Our target is a volume per atom of 11.03 Å³ for Zn2SiGeN4 (Pc), with a tolerance of 0.04 Å³. The setting we vary is the biaxial strain in the (010) plane, and each run uses PBEsol in VASP. Calculations are available only at the following settings: -3, -1.5, 0, +1.5 and +3 %.

We start at 0 % and obtain 10.79 Å³.

So far the result is too low, and stretching a crystal usually gives it more volume. The search therefore moves to +1.5 %, on the side that corrects this, and obtains 11.01 Å³. This meets the target within the tolerance, and the search is complete after two runs.